### Search among elemental crystals for a given shear modulus

Which of the 9 elemental crystals has a shear modulus of 29 GPa, within 1 GPa, is found by calculating candidates in turn with PBE in SIESTA. From earlier calculations, the mean nearest-neighbour distance of every candidate is known. The values are:

| candidate | mean nearest-neighbour distance (Å) |
|---|---|
| Sn (I4/mmm) | 3.3565 |
| Au (hcp) | 2.9506 |
| Tl (bcc) | 3.4682 |
| Cd (hcp) | 3.0356 |
| Na (hcp) | 3.7153 |
| Ge (diamond) | 2.5153 |
| Mn (bcc) | 2.4257 |
| Li (fcc) | 3.0316 |
| Au (Cmcm) | 2.9110 |

Within elemental crystals, earlier results show that candidates with a larger mean nearest-neighbour distance mostly have a lower shear modulus. The next candidate is chosen accordingly.

The search begins with Sn, which gives 7 GPa. The value is below the target. The next candidate, Au (Cmcm), has a smaller mean nearest-neighbour distance of 2.9110 Å and yields 29 GPa. This crystal meets the target 29 GPa within the tolerance, so it is the one sought. The search ends after two runs.